# Locating the strain along [110] under uniaxial stress that yields a desired volume per atom for Sr2HfSnO6 (I4/m)

For Sr2HfSnO6 (I4/m), we vary the strain along [110] under uniaxial stress until the volume per atom matches 13.38 Å³ to within 0.01 Å³, calculated with r2SCAN in the unnamed code. Calculations are available only at -1, 0, +1 and +2 %.

We start at 0 % and obtain 13.46 Å³. -1 % is chosen next because the value is too high and stretching a crystal usually gives it more volume. This run gives 13.38 Å³. No further adjustment is required, as this result meets the tolerance.